Using PBEsol in the unnamed code, we look for the biaxial strain in the (010) plane that brings the static permittivity of TaNbIn2O8 (P2) to 18.7, with a tolerance of 0.1. The available settings are limited to -1.5, -0.75, 0, +0.75 and +1.5 %.

Our first try is at 0 %, which gives 19.5.

Since the value is too high and one run shows no direction, we add a run at +0.75 %. It comes out at 20.0.

A straight line through the last two runs reaches the target at about -1.20 %. The nearest setting available is -1.5 %, which gives 18.8.

The result falls within the tolerance, so the search is finished after three runs.